The goal is a lattice parameter c of 42.7582 Å for Cu6Pt (R-3m), within 0.0400 Å. We look for the pressure that gives it. The runs use PET-OMAD-S in UPET. Nothing between the listed points is computed. The available settings are 0, 2.5, 5 and 10 GPa.

The first run is at 0 GPa. It gives 43.1923 Å.

Right now we are too high. From physics, pressure usually shortens the lattice parameters. So the next run should use 2.5 GPa. That run gives 42.9592 Å.

Use the last two points for a linear estimate. That gives about 4.7 GPa. The available setting nearest to it is 5 GPa, with 42.7439 Å.

This is close enough to 42.7582 Å. We are done, after three runs.

Here are all the runs from above, in the order they were made.

```
pressure (GPa)    c (Å)
0               43.1923
2.5             42.9592
5               42.7439
```